**Tuning the volume per atom of B2SbAs (P-4m2) by biaxial strain in the (100) plane**

This search looks for the biaxial strain in the (100) plane that gives B2SbAs (P-4m2) a volume per atom of 16.295 Å³, within 0.040 Å³. All runs use rev-vdW-DF2 in VASP 6.6.1. Calculations can be done for 0, +1, +2 and +3 % and for no other settings.

The first run is at 0 %. It gives 16.021 Å³. The result is too low. From physics, stretching a crystal usually gives it more volume. That points to +1 % as the next setting. +1 % gives 16.294 Å³. This lies within the tolerance. The search ends.